Which of 12 films with (010) faces has a minimum direct gap of 1.161 eV, to within 0.100 eV? To answer this, the minimum direct gap is calculated with PBE in VASP 6.6.1 for one candidate at a time.

For each candidate, the mean nearest-neighbour distance has been determined in earlier calculations. These values are collected below.

```
candidate        crystal structure    film  mean nearest-neighbour distance (Å)
ZrHfO4(010)                   Cmmm  13.8 Å                               2.0260
La2S2O(010)                   Pnma   8.2 Å                               2.5027
TeO2(010)               P2_12_12_1   5.1 Å                               1.8697
In3AsP2(010)                  Imm2  12.8 Å                               2.5796
ZnSb(010)                     Pbca   7.8 Å                               2.6587
GaAlP2(010)                 Pmc2_1   6.7 Å                               2.3166
Sn2Sb2Se5(010)                  Cm   8.9 Å                               2.7479
Sc3AlInN5(010)                Imm2   6.8 Å                               2.1818
ZrWN2O2(010)                    Pc   5.1 Å                               1.9192
Ga4As3P(010)                    Cm   4.0 Å                               2.3804
AlGaIn2As4(010)                 Cm   8.4 Å                               2.5214
LiSbSe2(010)                    Cm   8.6 Å                               2.5874
```

The choice is guided by a trend in earlier results for films with (010) faces: those with a larger mean nearest-neighbour distance mostly show a smaller minimum direct gap.

1. The first calculation, for ZnSb(010), gives a minimum direct gap of 0.762 eV.
2. The result lies below the target. A candidate with a smaller mean nearest-neighbour distance is therefore selected, namely AlGaIn2As4(010), at 2.5214 Å, and its calculation yields 1.077 eV.

This crystal thus satisfies the criterion, and the search ends here.